## Search among bismuth-doped crystals that contain tellurium for a set maximum gap near the Fermi level

This entry records a search among 10 bismuth-doped crystals that contain tellurium for one with a maximum gap near the Fermi level of 0.751 eV, within 0.020 eV. Candidates are calculated one after another with r2SCAN+rVV10, using VASP.

For reference, the table below lists the distance to the site's neighbours of every candidate from previous calculations.

```
candidate    crystal structure                      defect  mean distance to neighbours (Å)
Al4TeSe2S                 P3m1  Bi-doped, cell of 32 atoms                           2.6756
WTe2                  P6_3/mmc  Bi-doped, cell of 24 atoms                           2.8630
SnSb2Te4                  R-3m  Bi-doped, cell of 28 atoms                           3.1565
Mo4Te5Se3                   Pm  Bi-doped, cell of 24 atoms                           2.8712
SnSb2Te2Se2                R3m  Bi-doped, cell of 28 atoms                           2.9891
GeSb4Te7                 P-3m1  Bi-doped, cell of 48 atoms                           3.1346
Sb2Te3                    R-3m  Bi-doped, cell of 35 atoms                           3.1451
GeSnTeS                    R3m  Bi-doped, cell of 28 atoms                           3.0275
W2Te2SeS                  P3m1  Bi-doped, cell of 24 atoms                           2.8724
GeSb2Te3S                  R3m  Bi-doped, cell of 28 atoms                           2.9887
```

The choice is guided by earlier results for bismuth-doped crystals that contain tellurium: in these, the maximum gap near the Fermi level is mostly smaller where the distance to the site's neighbours is larger. The search starts with Bi-doped SnSb2Te4, which gives 0.254 eV. The result falls short of the target, so a crystal with a smaller distance to the site's neighbours is needed. Bi-doped WTe2, with 2.8630 Å, gives 0.747 eV. The search is complete after two runs, as this is the crystal sought.